Finding the biaxial strain in the (001) plane that gives Ni3Pt (Cu3Au type) a desired volume per atom

For Ni3Pt (Cu3Au type), the biaxial strain in the (001) plane is sought at which its volume per atom comes to 11.714 Å³, within 0.007 Å³, by means of PBEsol calculations performed with the unnamed plane-wave code. Calculations are available only at 0, +0.5, +1 and +1.5 %, so the answer can be given only in terms of these settings.

Starting at 0 %, the first run returns 11.670 Å³. The present value is too low. Given that stretching a crystal usually gives it more volume, the appropriate step is towards +0.5 %, and the run at that setting returned 11.718 Å³.

This lies within the tolerance of the target, and the search therefore ends here. By interpolation between the runs, a value of exactly 11.714 Å³ corresponds to a setting of about +0.458 %.